# Selection of a crystal by elastic constant C11 from crystals of space group P-3m1

We sought, among 11 crystals of space group P-3m1, a crystal with an elastic constant C11 of 73.2 GPa to within 10.0 GPa. Candidates were calculated one after another with PET-MAD-S 1.6 using UPET. The mean nearest-neighbour distance of each candidate, known from earlier calculations, is listed in the following table.

| candidate | mean nearest-neighbour distance (Å) |
|---|---|
| HfTi2N3 | 2.16 |
| AgAuPd6Sn4 | 2.75 |
| V3WP4 | 2.39 |
| CaCd2P2 | 2.69 |
| LiCu3Si2 | 2.40 |
| Na2PtSi2 | 2.53 |
| KTlCl2 | 3.17 |
| NbMo2N3 | 2.19 |
| SiSn5 | 2.72 |
| BaSrMg4P4 | 2.73 |
| BaCd2Sb2 | 3.02 |

Earlier results for crystals of space group P-3m1 show that those with a larger mean nearest-neighbour distance mostly have a lower elastic constant C11. This trend was used to guide the choice among the candidates. The first candidate, LiCu3Si2, gives an elastic constant C11 of 88.5 GPa. The value lies above the target. The next candidate, CaCd2P2, has a larger mean nearest-neighbour distance of 2.69 Å and gives 115.9 GPa. The outcome for CaCd2P2 does not follow the rule of thumb, suggesting that the mean nearest-neighbour distance accounts for only part of the variation. To lower the result, we selected a crystal with a larger mean nearest-neighbour distance: AgAuPd6Sn4, at 2.75 Å. Its calculation yields 169.8 GPa. Contrary to the rule of thumb, the result for AgAuPd6Sn4 moved away from the target, indicating that the mean nearest-neighbour distance is not the only factor. Since the result is too high, BaCd2Sb2, whose mean nearest-neighbour distance is larger at 3.02 Å, was calculated next, giving 75.4 GPa. This crystal thus satisfies the target of 73.2 GPa within the tolerance and is the one sought.